The goal is a minimum direct gap of 3.82 eV, within 0.09 eV. The candidates are 10 crystals of space group R-3. We calculate them one after the other with HSE06, using VASP 6.6.1. Structure relaxation was a separate step. It used another method, PBEsol. We already know the mean atomic mass of all candidates. The table gives it.

| candidate | mean atomic mass (u) |
|---|---|
| TiMnO3 | 30.2 |
| In6WO12 | 56.0 |
| LiAsF6 | 24.5 |
| Li8SnO6 | 18.0 |
| Na2MoSnO6 | 35.7 |
| ScInBi2O6 | 67.4 |
| LiSbO3 | 35.3 |
| Li8CeO6 | 19.4 |
| Li8GeO6 | 14.9 |
| Li8PbO6 | 23.9 |

We use a trend from earlier results. In crystals of space group R-3, a higher mean atomic mass usually comes with a smaller minimum direct gap.

The search begins with Li8SnO6, which gives 5.85 eV. The value is above the target. So the next crystal should have a higher mean atomic mass. Na2MoSnO6 has 35.7 u, and it gives 3.83 eV. The search ends here, after two runs. This is the crystal we looked for.